The goal here is to find the biaxial strain in the (10-10) plane at which AlGaPN (P3m1) has a mean nearest-neighbour distance of 2.004 Å, within 0.002 Å. We answer this with PET-OMAD-S, using UPET 0.3.1. Calculations are available at -3, -2, -1 and 0 % and at no other settings.

We start at 0 %. This gives 2.035 Å.
At this point the value is too high. It is known that stretching a crystal usually moves its atoms apart, so the search moves to -2 %. The result there is 2.014 Å.
If we draw a straight line through the last two results, it meets the target at roughly -3.0 %. We use the closest setting, -3 %, and obtain 2.004 Å.
At -3 %, with 2.004 Å, the 2.004 Å target is met after three runs.

The table below lists all the runs described above, in the order in which they were carried out.

```
strain (%)  mean nearest-neighbour distance (Å)
0                                         2.035
-2                                        2.014
-3                                        2.004
```